This search looked for the pressure that brought the lattice parameter b of SiGe2 (C2/m) to 4.01 Å, with a tolerance of 0.01 Å, using PBE in GPAW 26.7.0. Only the settings 0, 2, 4 and 8 GPa were available for the runs.

The first run, at 8 GPa, gave 3.89 Å.

The current value was too low, and pressure usually shortens the lattice parameters. Accordingly, 2 GPa was chosen as the next setting. Its run gave 3.97 Å.

From the last two runs, a linear estimate placed the target near -1.0 GPa. The nearest available setting, 0 GPa, gave 4.01 Å.

This was within the tolerance of the target, and the search ended after three runs.